We look for a crystal with an electron affinity of 3.392 eV, within 0.030 eV, among 11 films that contain selenium, calculating one candidate after another with PBE0@PBE in GPAW 26.7.0. The structures used here come from an earlier relaxation with r2SCAN, a different method from the one used for the values.

The table that follows sets out the band gap for each candidate, taken from earlier calculations.

```
candidate	crystal structure	film	band gap (eV)
BaSe(001)	rock salt	10.0 Å	3.6
GeSnSeS(11-20)	R3m	8.0 Å	2.1
Pb3Se2S(010)	Immm	12.1 Å	2.4
Al2Se3(010)	Cc	6.7 Å	3.7
NaInSe2(11-20)	R-3m	6.0 Å	2.5
Mg5Te3Se2(100)	C2/m	18.3 Å	2.5
TlSe(101)	I4/mcm	5.4 Å	2.2
MgZnSe2(11-20)	P3m1	8.3 Å	4.1
Ge6TeSe5(010)	Cm	11.9 Å	1.9
MgCdSeS(11-20)	P3m1	8.3 Å	3.7
CdSe(110)	zinc blende	4.3 Å	3.4
```

For films that contain selenium, past results indicate that the band gap and the electron affinity tend to move in opposite directions. A larger band gap therefore points to a smaller electron affinity, which informs the next choice.

Beginning with Pb3Se2S(010), we obtain an electron affinity of 2.842 eV.

The last result is too low. Going to a smaller band gap means Ge6TeSe5(010), with 1.9 eV, and its result is 3.671 eV.

A straight line through the last two points suggests a band gap near 2.1 eV. Of those left, GeSnSeS(11-20) (2.1 eV) comes closest, and yields 3.372 eV.

This is the crystal being sought, so the search ends here.